Task: find the pressure at which In2B2AsN3 (Cm) has a lattice parameter c of 5.548 Å, give or take 0.006 Å. Each run uses PET-MAD-S 1.6 in UPET. We can only run the calculations at 0, 2.5, 5, 7.5 and 10 GPa.

A first calculation at 0 GPa gives 5.584 Å. The result so far is too high. Physics gives a guide here: pressure usually shortens the lattice parameters. Following it, we choose 5 GPa and obtain 5.517 Å. On a straight line through the last two results, the target lies at about 2.7 GPa. At 2.5 GPa, the nearest available setting, we get 5.548 Å. The result falls within the tolerance. No further runs are needed.